Our search covers 9 crystals that contain boron. The target is a mean nearest-neighbour distance of 2.514 Å with a tolerance of 0.020 Å. Each step is one calculation with r2SCAN in VASP.

The mean atomic mass of every candidate is known beforehand and is shown below.

```
candidate	structure	mean atomic mass (u)
MgScB4	Immm	18.75
V6BC3	Amm2	35.25
Cr2AlB	P6_3/mmc	35.45
GaBAsP	P3m1	46.61
GaCdB4	Pmmm	37.56
Al5BN6	R3	19.15
BaSc2B2O7	R32	30.07
YBO3	cubic perovskite	29.54
Sc4InBAs6	P3m1	62.92
```

A trend from earlier results guides the choice. Among crystals that contain boron, those whose mean atomic mass is higher mostly have a mean nearest-neighbour distance that is larger.

The search opens with V6BC3, whose mean nearest-neighbour distance turns out to be 2.089 Å. The result falls short of the target. So we look for a higher mean atomic mass and take Sc4InBAs6, with 62.92 u. Its result is 2.518 Å. We are now within the tolerance, so this is the crystal the search was meant to find.